We search 12 crystals that contain silicon for one with a Debye temperature of 333.35 K, within 8.00 K. One candidate at a time is calculated with SevenNet-0 in SevenNet.

We already know the mean atomic mass of each candidate. These values are listed here.

\begin{tabular}{lr}
\hline
candidate & mean atomic mass (u) \\
\hline
Co6PdPtSi8 (R3) & 55 \\
Zr2SiSnO8 (I-4m2) & 38 \\
TiSiO4 (Cmmm) & 23 \\
Ba3Cd3SiGe2 (R32) & 103 \\
CoPt2RuSi4 (Pm) & 83 \\
ZrTiW2Si4 (Pmm2) & 77 \\
ZrTa2NiSi4 (Pm) & 78 \\
Zn4SiSnO8 (I-4) & 38 \\
MgSiGeSnN4 (P1) & 37 \\
ZrNbSi4 (P2/c) & 49 \\
Si2P2S (Cmc2\_1) & 30 \\
VWSiN (Pmm2) & 69 \\
\hline
\end{tabular}

The choice is guided by earlier results for crystals that contain silicon. In these, the crystals with a higher mean atomic mass mostly have a lower Debye temperature.

First, Si2P2S is calculated. The result is a Debye temperature of 371.32 K.

The value exceeds the target, so a crystal with a higher mean atomic mass comes next. For MgSiGeSnN4, with 37 u, the result is 456.24 K.

For MgSiGeSnN4, the value went the wrong way, contrary to the rule of thumb. This shows that the mean atomic mass is not the only factor. We continue. To lower the result, we choose a higher mean atomic mass. The candidate Co6PdPtSi8 (55 u) gives 415.26 K.

Linear estimate from the last two results: mean atomic mass about 91 u. The nearest remaining candidate, CoPt2RuSi4 at 83 u, gives 296.19 K.

From the last two results, a straight line points to a mean atomic mass near 74 u. ZrTiW2Si4 is nearest among those left, with 77 u, and gives 319.97 K.

Too low. Following the rule of thumb, we pick VWSiN, with a lower mean atomic mass of 69 u. The result is 333.87 K.

The result lies within the tolerance around the target, which makes this crystal the answer to the search.